**Selecting from crystals of space group I-4m2 that contain sulfur by their band gaps**

The search concerns 13 crystals of space group I-4m2 that contain sulfur, and the goal is a band gap of 1.88 eV, within 0.06 eV. With HSE06 in VASP, the candidates are calculated one at a time. The structures used here are those obtained from a preceding relaxation with PBEsol.

The table below lists the mean atomic mass of each candidate, which is already known.

| candidate | mean atomic mass (u) |
|---|---|
| Cd5TeS4 | 81.8 |
| ZrHfS4 | 66.3 |
| MgHg2SeS2 | 94.8 |
| Zn5Se2S3 | 58.1 |
| Be2Cd3Se4S | 70.3 |
| Zn2CdSeS2 | 64.4 |
| BeHg2SeS2 | 92.2 |
| Cd5SeS4 | 76.9 |
| Cd3Hg2S5 | 89.9 |
| ZnCd2SeS2 | 72.2 |
| ZnPb2SeS2 | 103.8 |
| Mg2Cd3TeS4 | 64.2 |
| Cd5Se2S3 | 81.6 |

Among crystals of space group I-4m2 that contain sulfur, a higher mean atomic mass has mostly gone together with a smaller band gap in earlier results, and the search makes use of this.

The search starts with Zn2CdSeS2. Its band gap is 2.50 eV.

Being too high, the value points to a higher mean atomic mass. Accordingly, Cd5SeS4 (76.9 u) is calculated next, giving 2.00 eV.

Drawing a straight line through the last two points, one expects the target at a mean atomic mass of roughly 79.9 u. The nearest remaining crystal is Cd5Se2S3, with 81.6 u, which yields 1.86 eV.

That matches the target of 1.88 eV within the tolerance, so this is the crystal that was looked for.